Among 10 crystals of four elements, one is sought whose band gap equals 1.28 eV within 0.20 eV. The candidates are calculated one after the other with PBE0 in VASP. Prior to the calculations, each crystal structure had been relaxed with PBEsol. For each candidate, the already known mean atomic mass is listed below.

```
candidate	structure	mean atomic mass (u)
ScFeBi2O6	R3	61.48
Mg2Hg2TeSe3	R3m	101.79
Al10GaInN12	C2/m	25.94
Al2In5As6P	Imm2	79.18
RbK2BiI6	Fm-3m	113.40
CaTiSiO5	C2/c	24.50
Al2In4Sb3P3	P3m1	80.95
HfSiSn2O8	Cmm2	47.67
ZnAu2GeS4	I-42m	82.52
AlGaIn2O4	P-3m1	48.79
```

The choice is guided by earlier results for crystals of four elements: where the mean atomic mass is higher, the band gap mostly takes a smaller value.

For Al2In5As6P, the first candidate, the calculation gives 1.53 eV. The result lies above the target. The next choice is therefore ZnAu2GeS4, whose mean atomic mass of 82.52 u is higher. Its result is 1.28 eV. This crystal is therefore the one sought, and the search ends.